From a set of 11 crystals of three elements, a crystal with a density of 12.158 g/cm³, allowing a deviation of 0.400 g/cm³, is to be found. Each candidate is calculated individually in UPET at the PET-OMat-S level. The following table gives the known mean atomic mass of every candidate.

| candidate | structure | mean atomic mass (u) |
|---|---|---|
| BeSiN2 | Pna2_1 | 16 |
| Al6AsP5 | P-4m2 | 33 |
| Ga2SbAs | Pmc2_1 | 84 |
| Ga3AlAs4 | Pm-3m | 67 |
| NbCo2Pt | Heusler | 101 |
| TaCo6W | P-6m2 | 90 |
| Sr3AsN | Pnma | 70 |
| AlGa5Sb6 | C222 | 92 |
| Mn3Ni8Pt | P4/mmm | 69 |
| Ni2CuSn | Amm2 | 75 |
| CsRbCl8 | Pc | 50 |

Among crystals of three elements, earlier results show that the density is mostly higher where the mean atomic mass is higher. The candidates are chosen with this in mind.

The search starts with Sr3AsN, which gives 4.344 g/cm³.

This result is below the target, so a crystal with a higher mean atomic mass is taken next: NbCo2Pt, whose mean atomic mass is 101 u. It gives 12.332 g/cm³.

The search ends here, since this crystal reaches the target of 12.158 g/cm³ within the tolerance after two runs.